Aim: find the pressure at which Pd2Si (P6_3/mmc) has a lattice parameter a of 4.147 Å, within 0.001 Å, using r2SCAN in VASP. We can run at 0, 1.5, 3, 4.5 and 6 GPa only.

The search starts at 0 GPa, which gives 4.163 Å.

Pressure usually shortens the lattice parameters. With the current value too high, the next setting is 3 GPa, which yields 4.152 Å.

From the last two runs, a straight line points to about 4.4 GPa. Running at the nearest setting, 4.5 GPa, gives 4.147 Å.

This is within tolerance of the target, so the search ends.